This memo tracks a search through 11 films that contain niobium for a minimum direct gap of 2.67 eV, within 0.10 eV. Each candidate is run separately with PBE in GPAW. Here is the mean nearest-neighbour distance of each candidate, taken from earlier calculations:

```
candidate,crystal structure,film,mean nearest-neighbour distance (Å)
NbAlO4(010),Cmmm,13.2 Å,1.9160
YNbO4(001),P2/c,8.0 Å,1.9377
NaNbS2(10-10),P6_3/mmc,5.9 Å,2.5343
Nb3N5(001),Cmcm,10.3 Å,1.9411
NbNO(001),P2_1/c,10.3 Å,1.9387
NbGaC2(10-10),P6_3mc,5.9 Å,1.9783
LiNbS3(11-20),R3c,9.5 Å,2.3135
TaNbSe3(010),P2_1/m,5.2 Å,2.5338
NbSi2BiO8(100),I-4m2,10.3 Å,1.7416
Na2TaNbO6(11-20),R-3,5.5 Å,1.9460
NbCuO3(100),C2/m,5.1 Å,1.8467
```

Earlier work on films that contain niobium gives a useful rule of thumb: larger mean nearest-neighbour distance, mostly smaller minimum direct gap. That is what steers the next pick.

Starting with YNbO4(001), we get a minimum direct gap of 3.67 eV. Since the value is too high, we try NbGaC2(10-10), which has a larger mean nearest-neighbour distance of 1.9783 Å. Result: 0.26 eV. We fell short, so the next pick has a smaller mean nearest-neighbour distance. That is NbNO(001), with 1.9387 Å, giving 1.68 eV. Summary of where the search ended: after three runs, the results and the guiding rule point to a mean nearest-neighbour distance between 1.9377 Å and 1.9387 Å. None of the candidates we have not yet tried sits in that window. For reference, the nearest value we found was 1.68 eV, for NbNO(001).